Which of 8 bismuth-doped crystals that contain germanium has a change in volume per atom of 4.25 %, to within 0.10 %? To answer this, the change in volume per atom is calculated with PBE in GPAW for one candidate at a time. For each candidate, the distance to the site's neighbours has been determined in earlier calculations. These values are collected below.

| candidate | crystal structure | defect | mean distance to neighbours (Å) |
|---|---|---|---|
| Ge2SnTe3 | Cm | Bi-doped, cell of 24 atoms | 3.209 |
| Si3Ge4Sn | P3m1 | Bi-doped, cell of 32 atoms | 2.721 |
| CaPd2Ge2 | I4/mmm | Bi-doped, −1.5% biaxial strain in the (001) plane, cell of 25 atoms | 2.767 |
| YAl2Ge2 | P-3m1 | Bi-doped, cell of 30 atoms | 2.814 |
| Si2GeN4 | Cc | Bi-doped, cell of 28 atoms | 2.168 |
| Ge11Sn | P3m1 | Bi-doped, cell of 48 atoms | 2.752 |
| Si3Ge5Sn2 | R3m | Bi-doped, cell of 30 atoms | 2.744 |
| TiPtGe | half-Heusler | Bi-doped, cell of 24 atoms | 2.716 |

For bismuth-doped crystals that contain germanium, earlier results suggest that a larger distance to the site's neighbours usually accompanies a smaller change in volume per atom, and the candidates are chosen with this in mind.

The search begins with Bi-doped CaPd2Ge2, whose change in volume per atom is calculated to be 2.32 %. This result is too low, so a crystal with a smaller distance to the site's neighbours is taken next: Bi-doped TiPtGe, with a distance to the site's neighbours of 2.716 Å. It gives 2.75 %. To raise the result, the search moves to a smaller distance to the site's neighbours, selecting Bi-doped Si2GeN4 (2.168 Å). The value obtained is 4.84 %. On the basis of the results obtained so far and the criterion that guided the search, the desired crystal would be expected to have a distance to the site's neighbours between 2.168 Å and 2.716 Å. None of the remaining candidates falls within this interval, and the search therefore ends without a match. The closest result was that of Bi-doped Si2GeN4, at 4.84 %.